Which of 14 elemental crystals had a bulk modulus of 117.70 GPa, within 10.00 GPa? To find out, we calculated the bulk modulus of one candidate at a time, using SCAN in VASP.

Earlier calculations had given us the mean nearest-neighbour distance for each candidate. The table below lists them.

```
candidate  structure  mean nearest-neighbour distance (Å)
Pt               fcc                               2.7551
Sb             Pm-3m                               3.0791
Ni               fcc                               2.4449
Cu               fcc                               2.5165
Bi             Pm-3m                               3.2327
Ag               fcc                               2.8829
Ge             Pm-3m                               2.6775
Fe               bcc                               2.4621
Ir               fcc                               2.6781
V                bcc                               2.5761
Ru               fcc                               2.6499
Ag               bcc                               2.8115
Pd               fcc                               2.7532
Al               fcc                               2.8316
```

Our choice was guided by earlier results for elemental crystals. In those, a larger mean nearest-neighbour distance had mostly come with a lower bulk modulus.

We started with Bi. Its bulk modulus was 54.48 GPa.

Too low. We moved to a crystal with a smaller mean nearest-neighbour distance and chose Sb, at 3.0791 Å. Its result was 62.39 GPa.

The last value was too low, so we looked for a smaller mean nearest-neighbour distance. With 2.8316 Å, Al fit, and it gave 79.59 GPa.

Since the value was too low, the next candidate needed a smaller mean nearest-neighbour distance. We took Pd (2.7532 Å), which gave 198.15 GPa.

A straight line through the last two results gave about 2.8064 Å for the mean nearest-neighbour distance we needed. The closest candidate still available was Ag (bcc), at 2.8115 Å, and it gave 119.14 GPa.

The value lay within the tolerance, so this crystal was the one, and the search was complete after five runs.